**Crystals that contain bismuth: selection by maximum zone-centre phonon frequency without LO shift**

This report covers a search among 11 crystals that contain bismuth for a maximum zone-centre phonon frequency without LO shift of 560.5 cm⁻¹ within 20.0 cm⁻¹. Each candidate is calculated separately with PBE in VASP. Earlier calculations give the following values of volume per atom for the candidates.

| candidate | structure | volume per atom (Å³) |
|---|---|---|
| NaZr2BiO6 | P4mm | 14.7 |
| AgBiO2 | P6_3/mmc | 18.9 |
| AlWBi | I4mm | 18.9 |
| LiBiO3 | R-3 | 13.0 |
| Ba2YBiO6 | Fm-3m | 16.3 |
| NaBiO2 | C2/c | 16.1 |
| GaBiO3 | R-3c | 12.1 |
| KTl2Bi | Heusler | 34.2 |
| NaBiSe2 | P4/mmm | 26.5 |
| NaTi2BiO6 | P4mm | 13.3 |
| YPdBi | half-Heusler | 25.4 |

Among crystals that contain bismuth, a larger volume per atom has mostly gone with a lower maximum zone-centre phonon frequency without LO shift in earlier results, and the search uses this to choose the next candidate.

1. First candidate: KTl2Bi. Calculated maximum zone-centre phonon frequency without LO shift: 112.1 cm⁻¹.
2. Since the result is below target, AgBiO2 is chosen for its smaller volume per atom of 18.9 Å³. It gives 568.7 cm⁻¹.

This is the crystal that was looked for, and the search ends.